Share of Pt replaced by Ag needed to reach a target shear modulus for Pt (fcc)

Sought here is the share of Pt replaced by Ag that gives Pt (fcc) a shear modulus of 29.9 GPa within 2.0 GPa. The values come from r2SCAN in VASP. Sampling is restricted to 25, 50, 75 and 100 %, with nothing in between.

At 50 %, the first run gives 42.8 GPa.

One point cannot show which way lowers the value, so a second run is made at 100 %: 30.8 GPa.

The target of 29.9 GPa is met within the tolerance, and the search is complete after two runs.